It is to be determined at which share of Zn replaced by Mg the bulk modulus of ZnO (zinc blende) reaches 128.8 GPa, within 0.7 GPa. This is answered by calculations with PBE in the unnamed code. Runs are possible at the following settings only: 0, 25, 50, 75 and 100 %.

A first calculation at 50 % yields 121.2 GPa.

As the value falls short of the target and the direction of change is not yet known, a further run at 25 % is carried out. It yields 125.1 GPa.

A straight line through the last two runs reaches the target at about 1 %. The nearest available setting, 0 %, is used next and gives 129.1 GPa.

The target is thereby met within the tolerance, so no further runs are made.